# Finding a crystal with the wanted substitution energy among silicon-doped crystals that contain nitrogen

Among 12 silicon-doped crystals that contain nitrogen, we want one whose substitution energy comes to 1.7 eV, within 0.2 eV. Calculations run one candidate at a time with PBE in VASP 6.6.1. For each candidate, the change in volume per atom from earlier calculations is as follows.

<table>
<tr><th>candidate</th><th>crystal structure</th><th>defect</th><th>change in volume (%)</th></tr>
<tr><td>Ga4InN5</td><td>R3m</td><td>Si-doped, cell of 30 atoms</td><td>-0.43</td></tr>
<tr><td>Al3GaIn2N6</td><td>P3m1</td><td>Si-doped, cell of 36 atoms</td><td>-0.13</td></tr>
<tr><td>Ga3AsPN</td><td>P3m1</td><td>Si-doped, cell of 24 atoms</td><td>0.35</td></tr>
<tr><td>AlN</td><td>wurtzite</td><td>Si-doped, cell of 36 atoms</td><td>4.94</td></tr>
<tr><td>In3SbAsN</td><td>P3m1</td><td>Si-doped, cell of 24 atoms</td><td>-1.06</td></tr>
<tr><td>YSc4N5</td><td>R-3m</td><td>Si-doped, cell of 30 atoms</td><td>4.43</td></tr>
<tr><td>AlBN2</td><td>R3m</td><td>Si-doped, cell of 32 atoms</td><td>5.81</td></tr>
<tr><td>Al3Ga3PN5</td><td>P3m1</td><td>Si-doped, cell of 36 atoms</td><td>-0.35</td></tr>
<tr><td>Ga6AsN5</td><td>P31m</td><td>Si-doped, cell of 36 atoms</td><td>-0.10</td></tr>
<tr><td>YAl4GaN6</td><td>Cm</td><td>Si-doped, cell of 24 atoms</td><td>-0.31</td></tr>
<tr><td>YAlInN3</td><td>P3m1</td><td>Si-doped, cell of 24 atoms</td><td>10.63</td></tr>
<tr><td>Al2Ga3N5</td><td>I-4m2</td><td>Si-doped, cell of 50 atoms</td><td>-0.23</td></tr>
</table>

In earlier results for silicon-doped crystals that contain nitrogen, the ones whose change in volume per atom is larger mostly have a substitution energy that is higher, so the change in volume per atom is a useful guide here. First up is Si-doped YAlInN3, with a substitution energy of 4.5 eV. The result is too high, so the next change in volume per atom should be smaller. Si-doped AlBN2 has 5.81 %. It gives 5.6 eV. With Si-doped AlBN2, the result went the wrong way despite the rule of thumb. The change in volume per atom is not the whole story, but we continue. Being too high, this points towards a smaller change in volume per atom. The candidate Si-doped Ga3AsPN, with a change in volume per atom of 0.35 %, gives 1.6 eV. With that, the crystal we were after is found, after three runs.